**Finding the strain along [010] under uniaxial stress that gives BaBiO3 (C2/m) the wanted transverse strain**

This search looks for the strain along [010] under uniaxial stress that brings the transverse strain of BaBiO3 (C2/m) to −0.26 %, within 0.03 %, using PBE in the unnamed plane-wave code. We can run at -1, -0.5, +0.5 and +1 %, nothing in between.

Run one is at −1 % and gives 0.27 %. Current result too high, and a crystal that is stretched in one direction usually shrinks across it, so the search moves to −0.5 %. Result: 0.13 %. The last two runs give a linear estimate of about +0.89 %. Nearest available: +1 %, with −0.26 %. The search ends with this run, as the result lies within the tolerance.